The target is an isotopically pure lattice thermal conductivity at 300 K of 3.1 W/(m K), within 0.3 W/(m K), among 8 crystals that contain cadmium. Each candidate is calculated in turn with r2SCAN, using the unnamed code.

Below, the candidates appear with their mean atomic mass, which is known in advance.

| candidate | mean atomic mass (u) |
|---|---|
| Cd3HgTe4 (P3m1) | 131 |
| Mg2Zn2CdS5 (I-4m2) | 45 |
| Zn3CdSeS3 (R3m) | 60 |
| ZnCd2S3 (P3m1) | 64 |
| Cd6SeS5 (P3m1) | 76 |
| ZnCd2Se3 (P3m1) | 88 |
| ZnCd2Te3 (P3m1) | 112 |
| Zn3Cd2SeS4 (I-4m2) | 63 |

For crystals that contain cadmium, earlier results show that the isotopically pure lattice thermal conductivity at 300 K is mostly lower where the mean atomic mass is higher. This rule guides which candidate comes next.

1. The first candidate is Zn3Cd2SeS4, with an isotopically pure lattice thermal conductivity at 300 K of 5.8 W/(m K).
2. Too high a value calls for a higher mean atomic mass. The candidate ZnCd2Se3, with 88 u, is calculated next and gives 5.0 W/(m K).
3. With the result too high, ZnCd2Te3 is chosen for its higher mean atomic mass of 112 u. It returns 4.6 W/(m K).
4. Since the result exceeds the target, Cd3HgTe4 follows, its mean atomic mass being higher at 131 u. The result is 1.9 W/(m K).

After four runs, the search ends without a match. The guiding rule and the values obtained place the mean atomic mass of the wanted crystal between 112 u and 131 u, yet no candidate left untried has a value in this interval. Closest was Cd3HgTe4, with 1.9 W/(m K).